We want the strain along [100] under uniaxial stress that brings the band gap of AlInSbP (Pmm2) to 0.910 eV. A deviation of up to 0.006 eV is accepted. The runs use HSE06@PBE, in GPAW. The structures were relaxed beforehand with PBEsol. Calculations can be run at 0, +0.75, +1.5 and +2.25 %, and at no other setting.

Run one, at 0 %, returns 0.862 eV. The first setting was the outermost one available. Its value was too low. So the remaining choices all lie on one side. We try +1.5 % next and obtain 0.954 eV. Fit a straight line to the last two points. It meets the target at about +0.78 %. So the next run is at +0.75 %, the nearest setting, and gives 0.911 eV. This is close enough: 0.911 eV at +0.75 %. The search is over after three runs.